### A search among crystals that contain tin for a prescribed Young's modulus

The question addressed is which of 9 crystals that contain tin reaches a Young's modulus of 277.05 GPa, within 10.00 GPa. The Young's modulus is obtained candidate by candidate from PET-MAD-S 1.6+D3(BJ) calculations in UPET.

Earlier calculations provide the mean nearest-neighbour distance for every candidate, as given in the following table.

| candidate | structure | mean nearest-neighbour distance (Å) |
|---|---|---|
| Si4SnC5 | R3m | 1.90 |
| HfSnO4 | P-42_1m | 2.06 |
| Sn3Se2S4 | P3m1 | 2.61 |
| PtSn3Se2S6 | Cm | 2.52 |
| MgSn2Br6 | P-31m | 2.76 |
| Si6SnC7 | R3m | 1.89 |
| ZrSnSe3S | Cm | 2.65 |
| Ge2Sn2Se7S | Cm | 2.58 |
| SnSiO4 | P-42_1m | 1.82 |

Since earlier results for crystals that contain tin show a lower Young's modulus mostly where the mean nearest-neighbour distance is larger, the candidates are chosen with this in view. Si4SnC5 is calculated first. Its Young's modulus is 358.98 GPa. Since the result is too high, the search moves to a larger mean nearest-neighbour distance. The candidate PtSn3Se2S6, whose mean nearest-neighbour distance is 2.52 Å, gives 61.42 GPa. According to a linear estimate based on the last two results, the target corresponds to a mean nearest-neighbour distance of about 2.07 Å. HfSnO4, at 2.06 Å, is the closest candidate remaining and gives 271.95 GPa. This result matches the target within the tolerance, so the crystal is the one being looked for. The search required three runs.